To find the biaxial strain in the (100) plane at which the density of Na2Zn2O3 (P2_1/c) comes to 4.150 g/cm³ within 0.008 g/cm³, we ran CHGNet 0.3.0 calculations in the chgnet package. Only the settings -3.6, -2.4, -1.2 and 0 % were available for the runs.

At 0 %, the first calculation gave 3.990 g/cm³. Because stretching a crystal usually lowers its density and the last result was too low, the next setting followed directly: -2.4 %. Its run gave 4.097 g/cm³. Drawing a straight line through the last two results put the target near -3.6 %. The closest setting we could use was -3.6 %. It gave 4.152 g/cm³. With that, the target was met and the search was closed.